## Search among crystals that contain silicon for a given effective hole mass

Which of the 12 crystals that contain silicon has an effective hole mass of 1.671 mₑ, within 0.100 mₑ, is found by calculating candidates in turn with PBE in CP2K 2026.2. The structures used here are those relaxed with r2SCAN. Previous calculations provide the band gap of all candidates. They are collected in the following table.

| candidate | band gap (eV) |
|---|---|
| ZrSiGe2O8 (Pm) | 1.468 |
| SiGeSn4O8 (P3m1) | 1.354 |
| HfSi2GeO8 (P3m1) | 4.066 |
| Mg2SiGeO6 (R3) | 4.734 |
| MgSiSnO5 (Amm2) | 2.472 |
| SiGeSnTe6 (Cc) | 0.363 |
| SiGeSnS6 (Cc) | 1.783 |
| Si11C (C2) | 0.500 |
| Mg2SiGeO6 (Cc) | 3.723 |
| NbSi2BiO8 (I-4m2) | 0.969 |
| Si2GeSnO8 (P3) | 3.592 |
| Mg2SiGeSn2O10 (Cm) | 2.195 |

In earlier results for crystals that contain silicon, the band gap and the effective hole mass mostly rise together: a larger band gap, a larger effective hole mass. This trend guides the search among the candidates.

We start with Mg2SiGeO6 (R3). The result is 2.145 mₑ. The value is above the target. The next candidate, HfSi2GeO8, has a smaller band gap of 4.066 eV and yields 1.746 mₑ. This crystal meets the target 1.671 mₑ within the tolerance, so it is the one sought. The search ends after two runs.